Search among crystals of three elements for a given maximum zone-centre phonon frequency without LO shift

Which of 14 crystals of three elements has a maximum zone-centre phonon frequency without LO shift of 166.1 cm⁻¹, within 20.0 cm⁻¹? This was determined by calculating the maximum zone-centre phonon frequency without LO shift of one candidate at a time in VASP with PBE.

The following table lists the mean atomic mass of the candidates, which is known beforehand.

```
candidate         structure  mean atomic mass (u)
TiAl6Mo                C2/m                 38.21
LiCuF2               P4/mmm                 27.12
ZrTaSe2               P-6m2                107.53
RbTaO3                 P4mm                 62.88
TaMo3C4               Pm-3m                 64.61
TaWSi2                P-6m2                105.24
HfGeN2                 R-3m                 69.78
BaZrO3     cubic perovskite                 55.31
In5Sb4As              I-4m2                113.61
HgZnTe2               P-4m2                130.29
MnCrB8                 C2/m                 19.34
Al2GaSb3               Imm2                 81.49
BaBrF                P4/nmm                 78.74
MnHgSi         half-Heusler                 94.54
```

Since earlier results for crystals of three elements show that a lower maximum zone-centre phonon frequency without LO shift is mostly found together with a higher mean atomic mass, the candidates were chosen accordingly.

TaWSi2 was calculated first and gives 416.7 cm⁻¹.

This is too high, so a crystal with a higher mean atomic mass is taken next: HgZnTe2, with a mean atomic mass of 130.29 u. It gives 157.1 cm⁻¹.

This crystal is thus the one that was sought, found after two runs.